This section finds the pressure that gives Ni8SiGe3 (P-6m2) a lattice parameter c of 9.91 Å. The tolerance is 0.01 Å. PBE calculations in VASP 6.6.1 are used. The choice of setting is limited to 0, 4, 8 and 12 GPa.

The search begins at 0 GPa, which gives 10.15 Å. The current result is too high. It is known that pressure usually shortens the lattice parameters. This points to 4 GPa, which gives 10.06 Å. Drawing a straight line through the last two results gives about 10.7 GPa. At 12 GPa, the nearest setting, the result is 9.91 Å. The target is met within the tolerance, and the search is complete.